### Finding the biaxial strain in the (110) plane that gives HfC (rock salt) the wanted density

We seek the biaxial strain in the (110) plane at which HfC (rock salt) attains a density of 12.76 g/cm³ to within 0.02 g/cm³, determining it through PBEsol calculations in the unnamed code. Only the settings -1, -0.5, 0, +0.5 and +1 % are accessible to the calculations, which restricts the comparison to these points.

A calculation at 0 % provides the starting value of 12.94 g/cm³. The result so far was too high, and since stretching a crystal usually lowers its density, the next run used +1 %, which gave 12.75 g/cm³. This value is within the tolerance of the target, so no further runs were needed, and the search was complete after two runs.